Which of 14 crystals of three elements has a volume per atom of 11.97 Å³, to within 0.50 Å³? We calculate the volume per atom for one candidate at a time, using PBE in the unnamed plane-wave code.

Before we start, here is the mean atomic mass of each candidate, which is known in advance.

| candidate | structure | mean atomic mass (u) |
|---|---|---|
| Y3GaO6 | R3 | 43.2 |
| Y5Si3C | P6_3/mcm | 60.1 |
| Y2InSn5 | I4/mmm | 110.8 |
| MnCoNi6 | P4/mmm | 58.3 |
| HfTiO4 | Cm | 48.4 |
| Ti3TaO8 | P2/m | 37.7 |
| Ti3WO8 | Cmmm | 38.0 |
| V3WSi8 | Immm | 46.8 |
| Hf3GeO8 | P2/m | 61.3 |
| GaBSb2 | C2/m | 81.0 |
| Hf4CN2 | I-4m2 | 107.7 |
| ScNbB2 | Pmn2_1 | 39.9 |
| NaCu4Sb2 | R-3m | 74.4 |
| Si4Ge3Sn | P3m1 | 56.1 |

A helpful pattern from earlier results on crystals of three elements is that a higher mean atomic mass usually comes with a larger volume per atom. We follow it when choosing. The first candidate is GaBSb2. Its volume per atom comes out as 20.34 Å³. That is too high, so we pick a crystal with a lower mean atomic mass: Y3GaO6, whose mean atomic mass is 43.2 u. It gives 13.42 Å³. Since the value is too high, we look for a lower mean atomic mass. Ti3TaO8 has 37.7 u, and its result is 11.11 Å³. A straight line through the last two results puts the target at a mean atomic mass of about 39.7 u. Of the crystals left, ScNbB2 comes nearest, with 39.9 u, and it gives 12.23 Å³. This is within the tolerance, so this crystal is the one we were looking for.